To find the biaxial strain in the (001) plane that brings the volume per atom of Zn2SeS (P-4m2) to 19.971 Å³ (within 0.020 Å³), I ran a series of PET-OMAD-S+D3(BJ) calculations with UPET 0.3.1. You can't pick an arbitrary value here. Runs are possible only at -3, -2, -1 and 0 %.

At 0 % the result is 20.119 Å³.

The value so far is too high. Since stretching a crystal usually gives it more volume, the next setting to try is -1 %, and that gives 19.966 Å³.

That meets the target within the tolerance, and the search ends here.